Which of the crystals of three elements had the effective hole mass we wanted

The search ran over 9 crystals of three elements, looking for an effective hole mass of 0.393 mₑ within 0.050 mₑ. Candidates were calculated one after another with PBE+D3 in SIESTA. The structures we used had already been relaxed with PBEsol, a different method from the one used here. The table below gave the band gap for every candidate, taken from earlier calculations.

| candidate | structure | band gap (eV) |
|---|---|---|
| Ge3SnO8 | Immm | 0.98 |
| ZnSnO3 | R32 | 1.24 |
| MgCdTe2 | P-4m2 | 1.64 |
| Al3In2As5 | Imm2 | 0.92 |
| Al8AsP7 | Cm | 0.60 |
| Sr2SnO4 | I4/mmm | 2.82 |
| AlGa4Sb5 | R3m | 0.31 |
| GaAlSb2 | P3m1 | 0.43 |
| LiCuS | P4_2/mmc | 0.68 |

We relied on a trend from earlier results for crystals of three elements: a larger band gap mostly came with a larger effective hole mass.

The first candidate was Al8AsP7, and its effective hole mass came out as 0.310 mₑ.

That was too low, so the next crystal had a larger band gap. It was LiCuS, with 0.68 eV, and it gave 0.301 mₑ.

The result for LiCuS moved away from the target, against the rule of thumb, so band gap was not all that mattered. We went on with the search. Since the result was below the target, we moved to a larger band gap and took Ge3SnO8 (0.98 eV), which gave 1.337 mₑ.

A straight line through the last two results put the target at a band gap of about 0.71 eV. Of the crystals left, Al3In2As5 came nearest, with 0.92 eV, and it gave 0.367 mₑ.

That matched 0.393 mₑ, which made this the crystal we had been after.